The question here is which pressure brings the maximum zone-centre phonon frequency without LO shift of Ta2C (CdI2 type) to 666 cm⁻¹, with a tolerance of 1 cm⁻¹. The runs were done with PBEsol in VASP. Runs are possible only at the following settings: 0, 3, 6 and 9 GPa.

The first run, at 9 GPa, gives 691 cm⁻¹.

An extreme setting was used first, and the result was too high. The remaining candidates all lie on one side of it. Next is 3 GPa, with a result of 675 cm⁻¹.

A linear estimate from the last two runs puts the target near -0.4 GPa. We run at 0 GPa, the closest setting available, and get 666 cm⁻¹.

That is close enough to the target of 666 cm⁻¹, and the search stops.